Which of 10 crystals of space group Pm-3m has a Debye temperature of 454.82 K, within 20.00 K? We calculate the Debye temperature with PET-MAD-S 1.6 in UPET, one candidate at a time. From earlier calculations we already know the mean nearest-neighbour distance of every candidate. Here they are:

| candidate | mean nearest-neighbour distance (Å) |
|---|---|
| BaB6 | 1.95 |
| Y3PbC | 2.66 |
| La3PbC | 2.82 |
| Sc3PbC | 2.46 |
| Sb | 3.08 |
| Se | 2.82 |
| Ti4BN3 | 2.15 |
| Na4BrF3 | 2.56 |
| CsRb3F4 | 2.87 |
| La3ScC | 2.86 |

Earlier results tell us something useful here: among crystals of space group Pm-3m, the Debye temperature is mostly lower when the mean nearest-neighbour distance is larger. The choice of candidates follows this trend.

The first candidate is La3ScC, and its Debye temperature comes out as 205.69 K. That is too low, so the next candidate should have a smaller mean nearest-neighbour distance: Sc3PbC, with 2.46 Å. It gives 409.93 K. Since we are below the target, we move to a smaller mean nearest-neighbour distance and try Ti4BN3, with a mean nearest-neighbour distance of 2.15 Å. This gives 897.34 K. This is where the search stops without a match. Going by the results so far and the rule we used to pick candidates, the crystal we want should have a mean nearest-neighbour distance between 2.15 Å and 2.46 Å. None of the untried candidates falls in that window. The closest we got was Sc3PbC, with 409.93 K.